### Screening crystals of space group P6_3mc by maximum atomic spin moment

The question was which of 9 crystals of space group P6_3mc reaches a maximum atomic spin moment of 3.0 μB within 0.2 μB, and we answered it by calculating one candidate at a time with PBE+U in VASP 6.6.1. Earlier calculations provide the volume per atom for the candidates, as summarised in the table.

```json
[
  {"candidate": "Na3Tl3FeO4", "volume per atom (Å³)": 18.5},
  {"candidate": "CsFeTe2O6", "volume per atom (Å³)": 19.2},
  {"candidate": "GdAl3BC2", "volume per atom (Å³)": 13.5},
  {"candidate": "NaVBe4O7", "volume per atom (Å³)": 8.5},
  {"candidate": "Li2Ni3WO8", "volume per atom (Å³)": 10.3},
  {"candidate": "Rb3K3MnO4", "volume per atom (Å³)": 21.5},
  {"candidate": "Ba3Cr2TeO9", "volume per atom (Å³)": 14.0},
  {"candidate": "Eu3Au8Sn4", "volume per atom (Å³)": 23.7},
  {"candidate": "K6CoO4", "volume per atom (Å³)": 19.3}
]
```

For crystals of space group P6_3mc, earlier results show a larger maximum atomic spin moment mostly where the volume per atom is larger, so this trend guides the search.

We started with Na3Tl3FeO4, which gives 4.1 μB. Too high, so a smaller volume per atom was needed next. Ba3Cr2TeO9, with a volume per atom of 14.0 Å³, yields 2.9 μB. That is close enough to the target, 3.0 μB, and the search ends with this crystal after two runs.